At which share of Ti replaced by Hf does the maximum zone-centre vibration frequency of Y2Ti2O7 (Fd-3m) come to 792.6 cm⁻¹, within 1.0 cm⁻¹? Calculations with PBEsol in VASP answer this. Only the settings 0, 25, 50, 75 and 100 % can be used for the calculations.

A first run at 50 % gives 788.6 cm⁻¹. Since the result is too low and the direction is not known from a single run, we try 75 %. This gives 792.1 cm⁻¹. That result is close enough to 792.6 cm⁻¹, and the search stops.